### Which of the single layers that contain fluorine reaches the wanted ionisation energy

This section describes a search among 8 single layers that contain fluorine for an ionisation energy of 4.9 eV, within a tolerance of 0.1 eV. Each candidate was calculated in turn with PBE+D3(BJ) as implemented in GPAW 26.7.0.

Below, the candidates are listed together with their band gap from earlier calculations.

```
candidate    band gap (eV)
SrIF                 4.604
K2Pb3C3O9F2          3.232
BaSnF4               4.146
CdF2                 3.845
AlOF                 5.724
TiSnF8               3.952
CaBiS2F              0.733
BiAsN2F2             2.336
```

Among single layers that contain fluorine, a larger band gap mostly goes with a higher ionisation energy, according to earlier results. This guides which candidate to try next.

1. The search begins with BaSnF4. Its ionisation energy is 5.6 eV.
2. This is too high, so the next candidate should have a smaller band gap. We chose CdF2, with a band gap of 3.845 eV, which gives 8.8 eV.
3. With CdF2, the result went the wrong way, which means the band gap is not all that counts. We nevertheless continue the search. Since the result is too high, we moved to a smaller band gap and calculated CaBiS2F (0.733 eV), obtaining 4.9 eV.

This crystal satisfies the target of 4.9 eV, which ends the search.